# Finding the pressure that gives InAuSeS (R3m) a chosen Fermi velocity

The question here is which pressure sets the Fermi velocity of InAuSeS (R3m) to 5.69 ×10⁵ m/s, within 0.02 ×10⁵ m/s, and we answer it with PBE calculations in GPAW 26.7.0. Calculations are possible at 0, 2, 4 and 6 GPa and at no intermediate or further settings.

We start at 0 GPa and obtain 5.24 ×10⁵ m/s. A first result below the target at the outermost setting leaves only one direction open. The search therefore turns to 4 GPa and finds 5.56 ×10⁵ m/s. A straight line through the two latest results crosses the target near 5.6 GPa. We therefore calculate at 6 GPa, the nearest setting, and get 5.70 ×10⁵ m/s. The value falls within the tolerance, and the search concludes here.